Of 8 crystals that contain titanium, the aim was to identify one with a maximum zone-centre phonon frequency without LO shift of 580.1 cm⁻¹, to within 20.0 cm⁻¹. The maximum zone-centre phonon frequency without LO shift was obtained with MACE-MPA-0 in MACE, candidate by candidate.

Values of the volume per atom for all candidates came from earlier calculations and are shown below.

```
candidate,volume per atom (Å³)
Zr2HfTiSe8 (C222),26.7
TiO2 (P2_1/c),10.0
ZrTi5C2N2 (C2),12.2
TiVSi2 (P4/mmm),15.0
YbLaTi2O6 (P4/mmm),11.9
TiAlAg2 (P4/mmm),16.8
HfTiNbN3 (I4mm),10.9
Ba2TiMoS6 (P-3m1),23.2
```

Earlier results for crystals that contain titanium showed that those with a larger volume per atom mostly had a lower maximum zone-centre phonon frequency without LO shift, and this guided the choice of candidates.

The first candidate was TiO2, whose maximum zone-centre phonon frequency without LO shift came out as 727.0 cm⁻¹.

As the result lay above the target, TiVSi2 was taken next for its larger volume per atom of 15.0 Å³, and it gave 379.6 cm⁻¹.

A straight line through the last two results gave about 12.1 Å³ for the volume per atom at the target. The candidate left closest to this was ZrTi5C2N2, at 12.2 Å³, and it gave 592.2 cm⁻¹.

It was thus the crystal the search had aimed at, and no further candidates were examined.